A screen of crystals of space group P4mm for a chosen minimum direct gap

Which of 10 crystals of space group P4mm has a minimum direct gap of 2.3 eV, within 0.1 eV? We calculate the minimum direct gap one candidate at a time with r2SCAN in VASP.

From earlier calculations, the formation energy of every candidate is already known:

| candidate | formation energy (eV/atom) |
|---|---|
| BaZrTiSnO6 | -3.034 |
| LaLuCu2Te2O2 | -2.023 |
| K2Mg2SbP | -0.744 |
| Sc2AlInN4 | -1.335 |
| CaNbNO2 | -2.538 |
| NaZr2BiO6 | -2.812 |
| MgZrO3 | -3.074 |
| W3MoO12 | -2.246 |
| Ba2HfTiO6 | -3.602 |
| LaYCu2Te2O2 | -2.077 |

Guiding the search is a trend seen earlier in crystals of space group P4mm, whose members with a higher formation energy mostly show a smaller minimum direct gap. The first candidate is Ba2HfTiO6, with a minimum direct gap of 3.0 eV. With the result too high, we turn to BaZrTiSnO6, which has a higher formation energy (-3.034 eV/atom). Result: 2.4 eV. This crystal is the one sought, so the search ends after two runs.